Biaxial strain in the (10-10) plane and the volume per atom of GaInCu2O4 (P-3m1)

For GaInCu2O4 (P-3m1), the biaxial strain in the (10-10) plane is varied until the volume per atom reaches 12.978 Å³, within 0.030 Å³. Each value comes from PBE in VASP 6.6.1. Runs are restricted to -2, -1, 0, +1 and +2 %, and no other settings can be requested.

A first run at 0 % yields 12.857 Å³. So far the result is too low. It is known that stretching a crystal usually gives it more volume, so +1 % is the next setting to try. It gives 12.987 Å³. This is within the tolerance, so the search ends.